The search covers 11 films that contain chromium and seeks a surface energy of 2.13 J/m², within 0.09 J/m². Each step is one PBEsol calculation in VASP 6.6.1.

Table: mean nearest-neighbour distance for each candidate, from earlier calculations.

```
candidate,crystal structure,film,mean nearest-neighbour distance (Å)
CrFeSb2(10-10),P-3m1,10.2 Å,2.56
Ti2CrN3(001),Immm,13.2 Å,2.03
CrFeAs(100),P4/nmm,3.6 Å,2.34
CrFe2(001),Fmmm,17.8 Å,2.39
CrB4(110),Immm,9.7 Å,1.77
NbCrC(100),P4/nmm,7.7 Å,2.00
CrSb(11-20),NiAs type,5.9 Å,2.66
CrSi2(0001),P6_222,8.4 Å,2.38
LiCrPBr(11-20),P3m1,3.5 Å,2.39
MnCrTe2(10-10),P-3m1,7.1 Å,2.74
Cr2SbTe(11-20),P-6m2,4.0 Å,2.65
```

The choice uses a trend from earlier results for films that contain chromium: where the mean nearest-neighbour distance is larger, the surface energy is mostly lower. The search starts with LiCrPBr(11-20), which gives 0.56 J/m². The value falls short of the target, so the choice moves to a smaller mean nearest-neighbour distance. NbCrC(100) (2.00 Å) gives 3.53 J/m². To lower the result, the next crystal has a larger mean nearest-neighbour distance: CrSi2(0001), 2.38 Å, giving 2.18 J/m². With this result the target 2.13 J/m² is met, and this crystal is the answer.